### The volume per atom of NiAs2 (Pnnm) as a function of biaxial strain in the (001) plane

Calculations with r2SCAN in VASP are used to answer one question: at which biaxial strain in the (001) plane does NiAs2 (Pnnm) reach a volume per atom of 16.50 Å³, within 0.02 Å³? The choice is restricted. Runs are possible at 0, +0.75, +1.5 and +2.25 %, and not at values in between.

The search begins at +2.25 %, and this run gives 16.62 Å³.

Here the result is too high. Since stretching a crystal usually gives it more volume, we can tell where to look rather than guess. The next run uses +1.5 %, and it yields 16.49 Å³. This is within the tolerance of the target, so the search ends after two runs.